## Finding the biaxial strain in the (0001) plane that gives Ag (hcp) a set mean nearest-neighbour distance

We calculate the mean nearest-neighbour distance of Ag (hcp) with r2SCAN in VASP at several values of the biaxial strain in the (0001) plane until it equals 2.802 Å within 0.005 Å. The available settings are -3.6, -2.4, -1.2 and 0 %, and no others.

The run at 0 % comes out at 2.904 Å. Stretching a crystal usually moves its atoms apart. With the value too high, the search moves to -2.4 %, which gives 2.835 Å. The last two runs, joined by a straight line, point to about -3.5 %. At -3.6 %, the closest available, the result is 2.800 Å. This matches 2.802 Å within the tolerance. The search ends after three runs.